## Selection of a crystal by density from crystals of space group P-3m1

Calculations with PBE in VASP were made for one candidate after another, to find among 13 crystals of space group P-3m1 one with a density of 5.310 g/cm³ within 0.300 g/cm³. The known values of mean atomic mass for the candidates were:

<table>
<tr><th>candidate</th><th>mean atomic mass (u)</th></tr>
<tr><td>SrMg2FeH8</td><td>17</td></tr>
<tr><td>LuAlO3</td><td>50</td></tr>
<tr><td>AlGa2P3</td><td>43</td></tr>
<tr><td>Ge2PbSe3</td><td>98</td></tr>
<tr><td>CuIr</td><td>128</td></tr>
<tr><td>AlGa2N3</td><td>35</td></tr>
<tr><td>Mg3As2</td><td>45</td></tr>
<tr><td>Fe2Ni3</td><td>58</td></tr>
<tr><td>Ag2Sn3</td><td>114</td></tr>
<tr><td>Cd2NF</td><td>64</td></tr>
<tr><td>BaMg2Bi2</td><td>121</td></tr>
<tr><td>Ag2Pb3</td><td>167</td></tr>
<tr><td>MnCdTe2</td><td>106</td></tr>
</table>

In earlier results for crystals of space group P-3m1, those with a higher mean atomic mass had mostly shown a higher density. The candidates were selected on this basis.

Calculation began with Fe2Ni3, whose density came out at 8.493 g/cm³. The value lay above the target. SrMg2FeH8, with a lower mean atomic mass of 17 u, was calculated next and gave 2.897 g/cm³. From the last two results, a straight line gave a mean atomic mass of roughly 35 u for the target. AlGa2N3, with 35 u, was nearest among those left and gave 6.197 g/cm³. After three runs, the search was closed with no crystal found. The guiding rule and the earlier results placed the mean atomic mass of the wanted crystal between 17 u and 35 u. No candidate left to try lay in this interval. The nearest value obtained was 6.197 g/cm³, for AlGa2N3.